# HfTiO4 (Cm): volume per atom as controlled by biaxial strain in the (010) plane

The question addressed here is what biaxial strain in the (010) plane gives HfTiO4 (Cm) a volume per atom of 13.94 Å³, to within 0.02 Å³. Each step is a calculation with MACE-MPA-0, carried out in MACE 0.3.16. The available settings are limited to 0, +1, +2 and +3 %.

At 0 %, the starting point, the result is 13.61 Å³.

The value so far is too low. Since stretching a crystal usually gives it more volume, the next run used +2 %, which gave 13.94 Å³.

As this is close enough to the target of 13.94 Å³, no further runs were needed.